This search concerns TiMo3N4 (P2/m). We want the biaxial strain in the (001) plane at which its mean nearest-neighbour distance is 2.1675 Å, within 0.0010 Å. All runs use PET-MAD-S 1.6 in UPET. Pick the setting from this list: 0, +1.5, +3 and +4.5 %. Other values cannot be run.

Run 1 is at 0 %. We get 2.1590 Å.

With +3 % we get 2.1749 Å. We chose this setting because the last value was too low and stretching a crystal usually moves its atoms apart.

A linear estimate from the last two runs gives about +1.6 %. The nearest setting available is +1.5 %. There we get 2.1669 Å.

This is close enough to 2.1675 Å. We stop after three runs.